# The biaxial strain in the (001) plane at which NaMgAs (P4/nmm) reaches a target minimum direct gap

We search for the biaxial strain in the (001) plane that sets the minimum direct gap of NaMgAs (P4/nmm) to 0.839 eV within 0.005 eV. Each run uses LDA in FLEUR. Before computing these properties, we relaxed each structure with PBEsol. Calculations are available only at -2, -1, 0, +1 and +2 %.

Our first run uses 0 % and returns 0.899 eV. This is above the target. We probe a second setting, +2 %, to find the trend. The result is 0.842 eV. This is within the tolerance, so no further run is needed.